Among 11 crystals that contain indium, a crystal is sought whose band gap is 2.69 eV, to within 0.20 eV. For this purpose the band gap is calculated candidate by candidate with B3LYP using the unnamed code. Prior to these calculations, the structures had been relaxed with PBE. For all candidates the mean atomic mass is known in advance. The values are given in the following table.

| candidate | structure | mean atomic mass (u) |
|---|---|---|
| In2SbAs | P-4m2 | 106.58 |
| Sc4AlInN6 | Cmmm | 33.81 |
| InAgO2 | P6_3/mmc | 63.67 |
| In2O3 | R-3c | 55.53 |
| Al3In3Sb2AsP3 | P31m | 69.73 |
| YIn2N3 | Cmcm | 60.09 |
| Y2Sc3InN6 | Pm | 42.63 |
| Y2ScIn3N6 | Pm | 54.27 |
| ScInO3 | P-3m1 | 41.55 |
| AlInSiGeO7 | P1 | 32.23 |
| ScInSiGeO7 | P1 | 33.86 |

The choice is guided by a trend seen in earlier results for crystals that contain indium: among them, a higher mean atomic mass mostly goes with a smaller band gap.

A value of 4.86 eV results for AlInSiGeO7, the first candidate. A crystal with a higher mean atomic mass is needed because the last value is too high. The choice falls on InAgO2 (mean atomic mass 63.67 u), which gives 1.91 eV. A linear estimate from the last two results puts the target at a mean atomic mass of about 55.36 u. The closest remaining candidate is In2O3 (55.53 u), for which 2.76 eV is obtained. Since this value lies within the tolerance, the crystal is identified as the one that was sought, three runs having been made in all.